**Finding the biaxial strain in the (010) plane that sets the minimum direct gap of ZrHfO4 (Pc)**

The task is to find the biaxial strain in the (010) plane at which ZrHfO4 (Pc) has a minimum direct gap of 4.001 eV, within 0.010 eV. Each trial is a PBEsol calculation in GPAW. The settings at which a run can be made are -1, 0, +1 and +2 %, and none besides.

Starting at 0 %, the result is 4.211 eV.

Since the result is too high and its trend is not yet known, a second calculation is carried out at +2 %, giving 4.002 eV. The value is now close enough to 4.001 eV, and no further runs are needed.